This search concerns Re (hcp): which pressure gives a c-axis phonon-limited resistivity at 300 K of 11.32 μΩ cm, within 0.09 μΩ cm? Each run is an r2SCAN calculation in the unnamed code. Only the settings 2.5, 5, 7.5 and 10 GPa are available, so the search is limited to these values.

At 10 GPa, the first result is 10.30 μΩ cm.

The value from the first run, made at the extreme setting, is too low. With only one direction left, we take 5 GPa next. The result is 11.27 μΩ cm.

That is within the tolerance, and the search ends after two runs.